**Searching crystals that contain germanium for a chosen band gap**

The question here is which of 12 crystals that contain germanium has a band gap of 0.9 eV, within 0.1 eV. The band gap is calculated one candidate at a time with TASK in GPAW. A separate method, rev-vdW-DF2, was used to relax the crystal structures before these calculations were made.

The mean atomic mass of each candidate is already known and is listed in the table below.

```
candidate,mean atomic mass (u)
Ge4Se3S (Pm),69.94
GeSnTeSe (Pm),99.48
Ge8Se7S (Cm),72.87
Ge2SeS (P2_1/c),64.07
GeBi2Sb2Te7 (P3m1),135.61
ScGe2SbTe5 (P3m1),105.55
Ge2SeS (Pmc2_1),64.07
Ge2As2Te5 (P-3m1),103.68
GePSe3 (C2/m),68.10
Ge2SbS2I3 (Cmcm),88.98
Ge2SeS (P2_1/m),64.07
Ge3C5 (Cm),34.74
```

Earlier results for crystals that contain germanium show that those with a higher mean atomic mass mostly have a lower value of the band gap. This was used to guide the choice of candidates. Starting with Ge2SeS (Pmc2_1), the band gap comes out as 1.4 eV. The result lies above the target, so Ge2SbS2I3 is tried next, as its mean atomic mass is higher (88.98 u). It gives 1.4 eV. Since the result is above the target, a crystal with a higher mean atomic mass is chosen next. This is ScGe2SbTe5, whose mean atomic mass is 105.55 u, and it gives 0.3 eV. A linear estimate points to a mean atomic mass of about 96.51 u. Among the remaining crystals, GeSnTeSe is closest (99.48 u). For it, 0.7 eV is found. Taking the results so far together with the rule that guided the search, the crystal we were looking for should have a mean atomic mass between 88.98 u and 99.48 u. None of the remaining candidates falls in that range, so the search ends here without a match. The closest result was that of GeSnTeSe, at 0.7 eV.